The search covered 10 crystals that contain cadmium, and the aim was an effective hole mass of 2.344 mₑ, within 0.080 mₑ. The effective hole mass was obtained for each candidate in turn with LAK in VASP 6.6.1. All structures used here had first been relaxed with r2SCAN. The table below lists the band gap of the candidates, taken from earlier calculations.

```
candidate   structure  band gap (eV)
MgCd7Se8         P3m1           1.56
HfCd2SnO6        C2/m           2.66
Cd4TeSe3           Cm           1.10
CdHgSeS          P3m1           0.47
Mg2Cd3Te5         R3m           1.77
Cd4HgTe5          I-4           0.94
Cd2AgCCl       P4/mmm           1.19
CdGe2SnO7          C2           2.82
Ba2CdO3          Pnma           2.63
ZnCdHg2Te4       Pmm2           0.44
```

For crystals that contain cadmium, earlier work had found that the effective hole mass tended to be larger when the band gap was larger. This served as a guide in choosing candidates.

The search began with Cd4TeSe3, which gave 0.316 mₑ.

The value lay below the target. The next candidate therefore had a larger band gap: CdGe2SnO7, with 2.82 eV, which gave 2.394 mₑ.

With this, the crystal in question had been found, and the search concluded.